The study searches 10 crystals of four elements for one with a density of 7.29 g/cm³, within 0.10 g/cm³. We compute the density for one candidate after another, using optB86b-vdW in VASP 6.6.1.

The table lists the mean atomic mass of each candidate, which is already known.

| candidate | mean atomic mass (u) |
|---|---|
| Si5Ge2SnC4 (P3m1) | 37.70 |
| Ge2SnPb5C4 (P3m1) | 112.33 |
| Zr3TiNb2N6 (C2/m) | 49.28 |
| TaWTe2Se2 (P-6m2) | 129.66 |
| Ba2GePbO6 (P4/mmm) | 65.05 |
| ZrHfCN (P2/m) | 73.93 |
| ZnCrFeNi (P4mm) | 57.98 |
| Bi4Te4SeS (P2/m) | 145.74 |
| AlCo2Ag2As (P3m1) | 72.58 |
| Ti2NbMoC4 (P2/m) | 41.58 |

The search draws on earlier results for crystals of four elements, in which the density is mostly higher where the mean atomic mass is higher.

For AlCo2Ag2As, the first candidate, we obtain a density of 8.07 g/cm³. Since the value lies above the target, we choose a lower mean atomic mass and calculate Zr3TiNb2N6 (49.28 u), which gives 7.28 g/cm³. The search therefore ends with this crystal after two runs.